Data on TiAl (P4/mmm): Fermi velocity versus pressure

The aim here is to find the pressure at which the Fermi velocity of TiAl (P4/mmm) reaches 3.730 ×10⁵ m/s within 0.005 ×10⁵ m/s, using LDA calculations in SIESTA 5.4.2. Runs are available at 0, 2, 4, 6 and 8 GPa and at no other settings, which means the setting in question can only be one of these.

At 0 GPa, the first value obtained is 3.690 ×10⁵ m/s. With the first run placed at an extreme setting and its result too low, the remaining choices all lay on one side of it. The search therefore continued with 2 GPa, and the result there was 3.719 ×10⁵ m/s. The last step went in the right direction but not far enough, so the next run goes further, to 4 GPa, and gives 3.746 ×10⁵ m/s. The settings 2 GPa and 4 GPa sit next to each other and their results enclose 3.730 ×10⁵ m/s, but both fall outside the tolerance. Of the two, 2 GPa comes closest, at 3.719 ×10⁵ m/s. A straight line drawn between the results meets the target at roughly 2.8 GPa.